**The Fermi velocity across crystals that contain germanium and the search for a desired value**

Which of 10 crystals that contain germanium attains a Fermi velocity of 4.315 ×10⁵ m/s, within a tolerance of 0.200 ×10⁵ m/s? Candidates are calculated in turn, at the TPSS level in VASP. The geometries used here are those obtained from an earlier relaxation with r2SCAN. The mean atomic mass is already known for every candidate and is listed in the following table.

```
candidate  structure  mean atomic mass (u)
PtGeO2          R-3m                 74.93
Ti2SiGe         Pmmm                 49.11
La2SiGe         Amm2                 94.63
Zr2SiGe         Pmmm                 70.79
ZrHfSiGe        Pmmm                 92.61
CuPd2Ge      Heusler                 87.25
Ta2SiGe         Pmmm                115.65
W2SiGe          Pmmm                117.10
ZrTiSiGe        Pmmm                 59.95
ZrMoSiGe        Pmmm                 71.97
```

Which candidate to try is decided with reference to crystals that contain germanium, for which earlier work shows that a higher mean atomic mass is mostly accompanied by a higher Fermi velocity.

1. First in line is Ta2SiGe, with a calculated Fermi velocity of 7.617 ×10⁵ m/s.
2. The next candidate, Zr2SiGe, has a lower mean atomic mass, namely 70.79 u, since the last result was too high. Its value is 4.219 ×10⁵ m/s.

This crystal therefore meets the requirement, and the search is complete.